The target is a density of 4.47 g/cm³ for TiVO4 (Cmmm), with a tolerance of 0.01 g/cm³. The biaxial strain in the (100) plane is varied, and each setting is calculated with PBEsol in VASP. Only the values -0.8, 0, +0.8 and +1.6 % can be sampled in the calculations.

The search begins at 0 %, which gives 4.49 g/cm³. The value so far is too high. We know that stretching a crystal usually lowers its density. The next run therefore used +1.6 %. It gave 4.37 g/cm³.

The results at 0 % and +1.6 % bracket the target. A run at +0.8 %, between them, gives 4.43 g/cm³. None of the available settings fits. The target of 4.47 g/cm³ lies between the results of the neighbouring settings 0 % and +0.8 %. Neither is close enough. The best is 0 %, which gives 4.49 g/cm³. By a straight line, the target would be reached at about +0.27 %.